The task is to find the biaxial strain in the (001) plane at which the in-plane stress of Y3TaO7 (Cmcm) reaches −2.504 GPa, within 0.600 GPa. This is answered by calculations with PET-OMat-S in UPET 0.3.1. Runs are possible at -2, -1, +1 and +2 %, and at no intermediate or other setting.

A first run is made at +1 %. It gives 2.738 GPa. The current value is too high. It is known that more stretching needs more tensile stress, so the search continues with −1 %, which yields −2.859 GPa. The result agrees with the target of −2.504 GPa within the tolerance, so the search is complete after two runs.